Goal: a mean nearest-neighbour distance of 2.459 Å for BiSbTe2O2 (Cmmm), within 0.003 Å, by choice of pressure. The runs are done with PBE in VASP 6.6.1. The calculations can be set up for the following settings and no others: 0, 1.5, 3, 4.5 and 6 GPa.

A first run at 4.5 GPa returns 2.429 Å. So far the result is too low. We know that pressure usually brings the atoms closer together. This points to 3 GPa as the next setting, which gives 2.443 Å.

From the last two runs, a linear estimate gives roughly 1.3 GPa. The nearest setting is 1.5 GPa, with a result of 2.458 Å. The result lies within the tolerance, and the target of 2.459 Å is met after three runs.

All runs from this section are collected in the following table in the order they were carried out.

```
pressure (GPa)  mean nearest-neighbour distance (Å)
4.5                                           2.429
3                                             2.443
1.5                                           2.458
```